## Dependence of the formation energy of Si11Ge3C2 (Cm) on share of Ge replaced by Sn

The share of Ge replaced by Sn at which Si11Ge3C2 (Cm) has a formation energy of 0.344 eV/atom (tolerance 0.003 eV/atom) is determined from a series of PBE calculations with SIESTA. Calculations are available only at 0, 33.3, 66.7 and 100 %.

An initial calculation at 100 % gives 0.354 eV/atom. The value from the first run, taken at the outermost setting, was too high. This left one side of the range open, and 33.3 % was tried next, with the result 0.295 eV/atom.

Runs at 33.3 % and 100 % enclose the target. The intermediate setting 66.7 % gives 0.346 eV/atom. The deviation from the target 0.344 eV/atom is within the tolerance, so the search stops here.